Calculations with r2SCAN, performed in VASP, were used to establish at which share of Ta replaced by Ag the lattice parameter a of Ta (bcc) came to 3.271 Å within a tolerance of 0.002 Å. No settings other than 0, 12.5, 50 and 100 % could be used for the runs.

The search began at 12.5 %, where the result was 3.291 Å. Being too high, the result called for a second run, since one run alone did not indicate the direction. At 100 %, the value was 3.270 Å. As this was within the tolerance, the search stopped at that point.